We search 11 crystals of three elements for a density of 16.887 g/cm³, within 0.300 g/cm³. The calculations use r2SCAN+SOC in the unnamed code. One candidate is done at a time. Known beforehand: the mean atomic mass of every candidate.

\begin{tabular}{lrr}
\hline
candidate & structure & mean atomic mass (u) \\
\hline
AlAgTe2 & I-42d & 97.51 \\
AlRu2W & Heusler & 103.24 \\
ZrV3N4 & I4/mmm & 37.51 \\
InBN2 & R3m & 38.41 \\
Ti2CuMo & P4/mmm & 63.81 \\
Zn2TeS & P3m1 & 72.60 \\
MgGa3Pt & I4mm & 85.71 \\
TlAgSe2 & I-42d & 117.55 \\
LiAuS & P6\_3/mmc & 78.66 \\
AlGaC & half-Heusler & 36.24 \\
Ta6RhIr & Pm-3 & 172.60 \\
\hline
\end{tabular}

Earlier results for crystals of three elements show a trend. Those with a higher mean atomic mass mostly have a higher density. This guides the choice.

For MgGa3Pt, the first candidate, the calculation gives 8.069 g/cm³.

The last result is too low. So a crystal with a higher mean atomic mass is next: Ta6RhIr, with 172.60 u. It gives 16.910 g/cm³.

This crystal matches the target 16.887 g/cm³. The search stops after two runs.